# A crystal with the wanted maximum zone-centre phonon frequency without LO shift, picked from crystals of space group P6_3mc

Goal: find which of 14 crystals of space group P6_3mc has a maximum zone-centre phonon frequency without LO shift of 802.9 cm⁻¹, within 30.0 cm⁻¹. We calculate the maximum zone-centre phonon frequency without LO shift one candidate at a time with r2SCAN in the unnamed code.

The mean atomic mass of each candidate is already known:

```
candidate,mean atomic mass (u)
ZnHgS2,83
LaAuPb,181
TiSiC2,25
CdS,72
VSiC2,26
SiGe,50
HfGeO4,53
MgZn2Te3,90
ZnS,49
HgS,116
Zn2HgTe3,119
TiGeO4,31
ZnTe,96
Zn2GeO3,42
```

Among crystals of space group P6_3mc, a higher mean atomic mass mostly goes with a lower maximum zone-centre phonon frequency without LO shift in earlier results. We use that to guide the choice. Starting with ZnTe: 200.4 cm⁻¹. Too low, so we chose TiSiC2, with a lower mean atomic mass of 25 u. It gives 816.0 cm⁻¹. TiSiC2 does it, with 816.0 cm⁻¹. That is two runs in total.